This search looks for the biaxial strain in the (10-10) plane that brings the band gap of WS2 (R3m) to 1.48 eV within 0.01 eV, using GPAW with HSE06@PBE. The geometries going into these calculations come from a prior relaxation with PBE+D3(BJ). Calculations are possible at -2, -1, 0, +1 and +2 %, and at no other settings.

The first run, at -1 %, gives 1.31 eV. That is too low, and one run does not tell us which way to go, so we try +1 % next. It gives 1.43 eV. Going by a straight line through the two latest results, the target should be at roughly +1.8 %. So we take +2 %, the nearest available, and obtain 1.48 eV. Since the value is within the tolerance, the workflow stops at this point.

All runs are summarised in the following table, kept in the order in which they ran.

| strain (%) | band gap (eV) |
|---|---|
| -1 | 1.31 |
| 1 | 1.43 |
| 2 | 1.48 |